At which strain along [0001] under uniaxial stress does the volume per atom of BSbN2 (P-3m1) reach 14.69 Å³, within 0.03 Å³? Calculations with rev-vdW-DF2 in VASP 6.6.1 answer this. Only the settings 0, +1.5, +3 and +4.5 % are available for calculation.

The first run, at 0 %, gives 14.05 Å³. So far the result is too low, and physics points the way: stretching a crystal usually gives it more volume. The search therefore tries +1.5 % and obtains 14.25 Å³. Fitting a straight line to the last two runs, we expect the target at about +4.8 %. The run at +4.5 %, the nearest setting, returns 14.67 Å³. This result lies close enough to the target of 14.69 Å³, and the search ends after three runs.